# The band gap of crystals that contain selenium and the search for a target value

The task here is to find, among 9 crystals that contain selenium, a crystal whose band gap is 0.515 eV within 0.030 eV. Each candidate is calculated in turn with PBE in SIESTA 5.4.2.

For each candidate, the formation energy is already known from earlier calculations, and we list it below.

\begin{tabular}{lrr}
\hline
candidate & structure & formation energy (eV/atom) \\
\hline
Hg2TeSe & R-3m & -0.1941 \\
Pb7Se3S4 & R-3m & -0.6262 \\
CaLa4HgSe8 & I-4 & -1.8054 \\
VSeO & Cmmm & -1.4671 \\
Hg2TeSe & P3m1 & -0.2761 \\
MgZnAl4Se8 & F-43m & -0.9169 \\
ZnCd3Se3S & Pm & -0.6381 \\
Mg2Hg3Te4Se & Imm2 & -0.5094 \\
Ta3VSe10 & Pmm2 & -0.3258 \\
\hline
\end{tabular}

We know from earlier results that, within crystals that contain selenium, a higher formation energy usually comes with a smaller band gap, and we let this guide the choice. We begin with Hg2TeSe (R-3m), whose band gap comes out at 0.000 eV. Too low. Following the rule of thumb, we move to a lower formation energy and calculate ZnCd3Se3S (-0.6381 eV/atom), which gives 0.806 eV. From a straight line through the two latest results, the target should be near a formation energy of -0.4778 eV/atom. The nearest candidate left is Mg2Hg3Te4Se, at -0.5094 eV/atom, with a result of 0.486 eV. With this value inside the tolerance, the search is complete after three runs, and this crystal is the one sought.